Of 9 crystals of two elements, which reaches a transverse speed of sound of 4.12 km/s, within 0.09 km/s? Calculations with GAM in VASP answer this, one candidate at a time. The table gives the volume per atom of every candidate from earlier calculations.

```
candidate	volume per atom (Å³)
ScP (rock salt)	18.5
CO2 (I-42d)	7.7
TiP (rock salt)	14.6
SnO2 (I-42d)	23.4
GaP (rock salt)	17.1
GeO2 (I-42d)	16.7
Sc2Se3 (C2/m)	25.7
VIr (P4/mmm)	13.8
HfIr (P4/mmm)	17.5
```

The choice is guided by earlier results for crystals of two elements: a larger volume per atom usually comes with a lower transverse speed of sound. Starting with SnO2 gives a transverse speed of sound of 1.46 km/s. The value lies below the target, so TiP is chosen for its smaller volume per atom, 14.6 Å³. It yields 4.17 km/s. After two runs, TiP meets the target with 4.17 km/s.